**Finding the shear strain between [001] and [110] that gives Li2O (antifluorite) a target minimum direct gap**

Task: find the shear strain between [001] and [110] at which the minimum direct gap of Li2O (antifluorite) reaches 6.422 eV, within 0.008 eV. Each run calculates the minimum direct gap with r2SCAN+D3(BJ) in the unnamed plane-wave code. The available settings are 0, +2.25, +4.5 and +6.75 %. Runs at other settings are not possible.

A first run at +4.5 % yields 6.349 eV. The result lies below the target, and a single run gives no direction. The run at +2.25 % gives 6.405 eV. Since the last step fell short, the next run goes on to 0 % and gives 6.446 eV. Between 0 % and +2.25 %, two neighbouring settings, the result passes 6.422 eV without either run falling within the tolerance. The best available setting is +2.25 %, with 6.405 eV, and a linear estimate puts the target at about +1.3 %.